Lattice parameter a of Zn2CdO3 (R3) as a function of share of Zn replaced by Mg

This part of the data set records a search for the share of Zn replaced by Mg that brings the lattice parameter a of Zn2CdO3 (R3) to 5.8440 Å, to within 0.0030 Å, using calculations with PBEsol in Quantum ESPRESSO. Because runs are possible only at 0, 25, 50, 75 and 100 %, any setting outside this list lies beyond what the data set can address.

The search begins at 50 %, where the result is 5.8067 Å. The result is too low, but one run cannot show which way the setting should change, so the next calculation is done at 0 %. It gives 5.7898 Å. The last change went the wrong way. A run on the other side, at 75 %, returns 5.8227 Å. Moving in the same direction as before, since the previous step fell short, the next run at 100 % yields 5.8426 Å. That result lies close enough to the target of 5.8440 Å, and no further runs were needed.